For Ti2Sn3Se5S5 (P3m1), we look for the biaxial strain in the (0001) plane that gives a density of 4.814 g/cm³, to within 0.010 g/cm³. Each run is a PBE+D3(BJ) calculation in VASP. The choice is restricted to -1.5, 0, +1.5 and +3 %, since these are the only settings at which a run can be made.

The search opens with a run at 0 %, which gives 4.979 g/cm³. So far the value is too high. Physics gives a clear hint here: stretching a crystal usually lowers its density. Following that hint, we move to +1.5 % and obtain 4.889 g/cm³. A straight line through the last two runs reaches the target at about +2.8 %. The nearest setting available is +3 %, which gives 4.813 g/cm³. This meets the tolerance, and no further runs are needed.